Crystals of space group P-4m2: looking for a chosen maximum atomic spin moment

The aim is a crystal with a maximum atomic spin moment of 0.44 μB, within 0.10 μB, chosen from 10 crystals of space group P-4m2. Candidates are calculated one by one with PBE in Quantum ESPRESSO 7.5.

I start from the mean nearest-neighbour distance of the candidates, which is known from earlier calculations:

| candidate | mean nearest-neighbour distance (Å) |
|---|---|
| Nb2Co8CuMo | 2.4757 |
| Cr3Ga2Fe3C2 | 2.0611 |
| TaNb2Co8Mo | 2.4872 |
| MnFe3CoNi3 | 2.4864 |
| La2MnRuSi2 | 2.6696 |
| Mn2Ni3Pd3 | 2.6148 |
| RbAlCuN2 | 2.1972 |
| FeCoNi3Pt3 | 2.6012 |
| RbGaCuN2 | 2.2404 |
| Fe2Co3Pt3 | 2.6058 |

Earlier results tell me that, for crystals of space group P-4m2, the maximum atomic spin moment mostly follows the mean nearest-neighbour distance. This guides which candidate I try next. To begin, I calculate FeCoNi3Pt3 and obtain a maximum atomic spin moment of 3.08 μB. The result is too high. The next candidate should have a smaller mean nearest-neighbour distance, so I take RbAlCuN2, with 2.1972 Å, and obtain 0.29 μB. Drawing a straight line through the two latest points, I expect the target at a mean nearest-neighbour distance of about 2.2189 Å. I take RbGaCuN2, at 2.2404 Å, the nearest one left, and obtain 0.37 μB. This is near enough to 0.44 μB, and I take this crystal as the one sought.